To identify a crystal with a maximum zone-centre phonon frequency without LO shift of 565 cm⁻¹ (tolerance 30 cm⁻¹) among 11 crystals of space group P2/m, PET-OMat-S calculations were run in UPET for one candidate at a time.

Known values of the mean atomic mass for all candidates were as follows.

| candidate | mean atomic mass (u) |
|---|---|
| MnFe2Co | 56.39 |
| In2Au3Pd2Ge3 | 125.13 |
| WMoSO9 | 37.99 |
| ScGaInBN4 | 37.04 |
| Pb6TeSe2S3 | 135.41 |
| TiTa3O8 | 59.89 |
| NbWMo2 | 117.16 |
| TiNbN2 | 42.20 |
| Zr6CN5 | 52.45 |
| Mn3Ni2Pd | 64.77 |
| Co2NiRuSi8 | 41.86 |

Among crystals of space group P2/m, earlier results showed that the maximum zone-centre phonon frequency without LO shift was mostly lower where the mean atomic mass was higher, and candidates were chosen accordingly.

A first calculation for MnFe2Co yielded a maximum zone-centre phonon frequency without LO shift of 306 cm⁻¹. The value was below the target. A crystal with a lower mean atomic mass, ScGaInBN4 at 37.04 u, was calculated next and yielded 1601 cm⁻¹. According to a linear estimate, the target corresponded to a mean atomic mass of about 52.52 u. The next candidate was Zr6CN5 (52.45 u), which gave 578 cm⁻¹. This value agreed with the target of 565 cm⁻¹ within the tolerance, and the crystal was taken as the one sought.